We have 17 films that contain zinc and want one whose band gap is 2.2 eV, plus or minus 0.1 eV. One candidate at a time, we calculate it with r2SCAN in the unnamed code.

From earlier calculations, we already know the mean nearest-neighbour distance of each candidate:

| candidate | crystal structure | film | mean nearest-neighbour distance (Å) |
|---|---|---|---|
| ZnGeO3(100) | Pnma | 10.1 Å | 1.87 |
| Zn2BeTeSe2(11-20) | P3m1 | 9.9 Å | 2.34 |
| Zn2Co3Pt15(111) | – | 11 Å, Zn at the surface | 2.69 |
| K4ZnP2(11-20) | R-3m | 8.5 Å | 2.76 |
| MgZnO2(010) | Pmc2_1 | 5.6 Å | 1.89 |
| ZnHgTeSe(11-20) | P3m1 | 6.4 Å | 2.54 |
| Zn3Hg2SeS4(11-20) | R3m | 7.9 Å | 2.36 |
| Mg3ZnO4(11-20) | R-3m | 7.5 Å | 2.03 |
| Ba2ZnAsN(010) | P2_1/m | 8.3 Å | 2.24 |
| Zn3Hg2S5(11-20) | R3m | 5.9 Å | 2.33 |
| ZnBeTe2(110) | I-42d | 8.3 Å | 2.46 |
| Zn2CdCu2AgPt2(110) | – | 9 Å, Cd at the surface | 2.59 |
| Mg2Zn3CdO6(10-10) | P31m | 14.9 Å | 1.96 |
| MgZnHgTe3(11-20) | P3m1 | 11.2 Å | 2.69 |
| Mg2Zn3TeSe4(11-20) | R3m | 8.2 Å | 2.46 |
| Th4ZnAg(101) | – | 9 Å, Zn at the surface | 3.05 |
| CaZnO2(11-20) | R-3m | 8.0 Å | 2.14 |

Earlier results for films that contain zinc show that those with a larger mean nearest-neighbour distance mostly have a smaller band gap. That gives us a way to choose the next candidate.

First we calculate ZnHgTeSe(11-20). The result is 1.8 eV. Since that's too low, we look for a smaller mean nearest-neighbour distance. For Zn3Hg2SeS4(11-20) the mean nearest-neighbour distance is 2.36 Å, and the result is 1.7 eV. The rule of thumb doesn't hold for Zn3Hg2SeS4(11-20): the result got further from the target, so other things matter besides the mean nearest-neighbour distance. Since that's too low, we look for a smaller mean nearest-neighbour distance. For Ba2ZnAsN(010) the mean nearest-neighbour distance is 2.24 Å, and the result is 1.0 eV. Against what the rule of thumb suggests, Ba2ZnAsN(010) takes us further from the target, which shows the mean nearest-neighbour distance isn't the whole story. We're under the target, so the next candidate should have a smaller mean nearest-neighbour distance. ZnGeO3(100) has 1.87 Å, and it comes out at 2.2 eV. This result falls within the tolerance, which makes this crystal the one being looked for.